Our aim was to find a candidate among 15 crystals of space group P2_1 with a longitudinal speed of sound within 0.10 km/s of 3.15 km/s. The calculations were done one crystal at a time in SevenNet with SevenNet-0. We start from the volumes per atom of the candidates, which were calculated before:

| candidate | volume per atom (Å³) |
|---|---|
| WMoO6 | 14.5 |
| ZrHfSn2O8 | 12.9 |
| CoRuSi2 | 12.1 |
| Cu5Au5Sn2 | 16.4 |
| Mg2SiGeN4 | 11.4 |
| FeNiSiGe | 11.9 |
| YNbO4 | 12.5 |
| GaFe2Sb | 14.5 |
| YTaO4 | 12.3 |
| SiCO4 | 11.1 |
| NiRuGe2 | 14.0 |
| TiNbO4 | 12.1 |
| Co2SiGe | 11.7 |
| CrMoSi2 | 13.5 |
| La2YAlO6 | 15.2 |

For crystals of space group P2_1, a larger volume per atom usually goes along with a lower longitudinal speed of sound, based on earlier results. This helped us choose the next candidate.

First we calculated La2YAlO6: 5.60 km/s. The value is above the target, so we picked Cu5Au5Sn2, which has a larger volume per atom (16.4 Å³). Its result is 3.09 km/s. This crystal fits the target of 3.15 km/s, and the search ends after two runs.